At which strain along [0001] under uniaxial stress does the minimum direct gap of ZnO (wurtzite) come to 1.180 eV, within 0.004 eV? This is answered with calculations using r2SCAN in the unnamed plane-wave code. At settings other than -1.2, 0, +1.2 and +2.4 %, no runs could be done.

Starting at 0 % gives a value of 1.238 eV. This lies above the target. To find out which way to go, a second run is made at +1.2 %, and it gives 1.211 eV. A straight line through the last two runs reaches the target at about +2.6 %. The nearest available setting is +2.4 %, which gives 1.181 eV. This is within the tolerance, so the search ended after three runs.